## Setting the biaxial strain in the (10-10) plane to match a wanted mean nearest-neighbour distance for Ge2As2Te5 (P-3m1)

Goal of this workflow: a mean nearest-neighbour distance of 2.9595 Å (within 0.0010 Å) for Ge2As2Te5 (P-3m1), reached by adjusting the biaxial strain in the (10-10) plane. Each run is an rVV10 calculation in the unnamed code. The settings available for a run are -2.4, -1.6, -0.8 and 0 %, and nothing in between.

To begin, we calculate at -1.6 %. The result is 2.9414 Å.

Running 0 % next gives 2.9600 Å. This setting was chosen because the value was too low and stretching a crystal usually moves its atoms apart.

This meets the target within the tolerance. The search took two runs in total.

For exactly 2.9595 Å, interpolation between the runs gives a setting of roughly -0.043 %.